The task is to find one of 13 crystals that contain cadmium whose elastic constant C11 is 38.50 GPa, within 4.00 GPa. The elastic constant C11 is obtained from calculations with MACE-MPA-0 in MACE, made for a single candidate at a time. The volume per atom of each candidate is already known from earlier calculations and is listed in the following table.

| candidate | volume per atom (Å³) |
|---|---|
| Li6CdCl8 (Fm-3m) | 19.084 |
| CdGeTeSe (R3m) | 26.734 |
| ZnCdNi4O8 (F-43m) | 10.813 |
| Cd3Se2S (I-4m2) | 28.863 |
| GaCdAgPt (F-43m) | 17.352 |
| Li2CdSiSe4 (I-4) | 25.039 |
| Cd2GeO4 (I-42d) | 15.073 |
| Mg3Zn3Cd2O8 (P3m1) | 13.357 |
| BeCd4Se5 (I-4) | 26.948 |
| CdTe (rock salt) | 28.993 |
| CdCu5O6 (P3m1) | 12.355 |
| SrCdSnH2 (P3m1) | 19.116 |
| Mg3Cd3SeS5 (P3m1) | 25.434 |

Earlier results for crystals that contain cadmium show that those with a larger volume per atom mostly have a lower elastic constant C11. This guides the choice among the candidates.

The first candidate is SrCdSnH2, whose elastic constant C11 comes out as 83.67 GPa.

The value is above the target, and the next candidate is therefore CdGeTeSe, whose volume per atom of 26.734 Å³ is larger. Its result is 36.27 GPa.

This time the target is met: CdGeTeSe gives 36.27 GPa, found after two runs.